Searching crystals of three elements for a target maximum zone-centre phonon frequency without LO shift

The task is to find, among 11 crystals of three elements, one with a maximum zone-centre phonon frequency without LO shift of 469.61 cm⁻¹, to within 20.00 cm⁻¹. Each candidate needs its own PET-OMAD-S+D3(BJ) calculation in UPET.

The table below lists the bulk modulus of each candidate, taken from earlier calculations.

```
candidate  structure  bulk modulus (GPa)
AlIn4As5         R3m                61.7
ZrSiC2           R3m               166.6
Sb2Te2S          R3m                49.3
Si5SnC6         P3m1               202.4
Y3Sc2N5         R-3m               182.4
MgZnSe2          R3m                57.3
AlB5P6         P-6m2                69.6
Zn5TeS4          R3m                72.5
BiPS4            I-4                44.0
GaAlSb2        P-4m2                54.7
YSc2N3         P-3m1               197.9
```

Past results for crystals of three elements guide the search. In these crystals a higher bulk modulus mostly means a higher maximum zone-centre phonon frequency without LO shift.

GaAlSb2 comes first, with a maximum zone-centre phonon frequency without LO shift of 335.42 cm⁻¹.

To raise the value, you take Zn5TeS4, with a higher bulk modulus (72.5 GPa), and obtain 350.19 cm⁻¹.

The value is too low. Next is ZrSiC2, whose bulk modulus of 166.6 GPa is higher, and the result is 775.72 cm⁻¹.

After three runs, the search stops. The results and the search rule put the bulk modulus of the wanted crystal between 72.5 GPa and 166.6 GPa. No untried candidate falls in this window, so the search returns no crystal. Of all results, Zn5TeS4 comes closest, with 350.19 cm⁻¹.